For AlIn2AsP2 (P3m1), the biaxial strain in the (0001) plane giving an in-plane stress of −1.812 GPa within 0.300 GPa is located with SevenNet-0 calculations in SevenNet 0.13.0. Computations were restricted to -3, -1.5, +1.5 and +3 %.

A first run at −3 % gives −3.639 GPa. The value so far is too low. Since more stretching needs more tensile stress, the next setting is +1.5 %, which gives 1.656 GPa. A linear estimate from the last two runs puts the target at about −1.4 %. The nearest setting available is −1.5 %, which gives −1.760 GPa. With −1.760 GPa at −1.5 %, the target of −1.812 GPa is reached after three runs.